Here are 9 crystals that contain scandium. We want one whose band gap comes to 10.4 eV, within 0.3 eV. Candidates are calculated one after another with GLLB-SC in GPAW 26.7.0. A separate method, r2SCAN+D3(BJ), was used to relax the structures first.

Before any calculation, the mean atomic mass of every candidate is at hand:

\begin{tabular}{lr}
\hline
candidate & mean atomic mass (u) \\
\hline
Sc2SbAsTe2Se4 (Pm) & 85.8 \\
ScCl3 (R-3) & 37.8 \\
ScH4NF4 (I4/mcm) & 13.9 \\
ScSbTeSe2 (R3m) & 90.5 \\
ScAlCl6 (R3) & 35.6 \\
ScHO2 (Cmc2\_1) & 19.5 \\
Sc4SbAs3Te4Se8 (R3m) & 83.4 \\
ScAsTeSe2 (R3m) & 81.1 \\
Sc4Sb3AsTe4Se8 (R3m) & 88.1 \\
\hline
\end{tabular}

In earlier results for crystals that contain scandium, those with a higher mean atomic mass mostly had a smaller band gap. This rule shapes which candidate comes next. Starting with ScSbTeSe2, we get 1.2 eV. The result is too low. The next pick is ScH4NF4, with a lower mean atomic mass of 13.9 u. It returns 10.6 eV. That result is close enough to the target of 10.4 eV. The search ends with this crystal.